For ZrPtSn2Se4S4 (single layer), the aim is an electron affinity of 5.486 eV, within 0.005 eV, and the strain along the line at right angles to a shortest lattice vector under uniaxial stress needed for it is sought through calculations with r2SCAN in GPAW. Runs could be performed at 0, +0.75, +1.5 and +3 % and at no other settings.

Starting at 0 %, the value obtained is 5.392 eV.

With the first run placed at the extreme end of the range and its result too low, the search could only move in one direction. +0.75 % was therefore tried next, giving 5.393 eV.

Going further in the same direction, a run at +1.5 % gives 5.411 eV.

The direction was right, the distance not. At +3 %, further along, the value is 5.486 eV.

That result is within the tolerance, and no further runs were needed.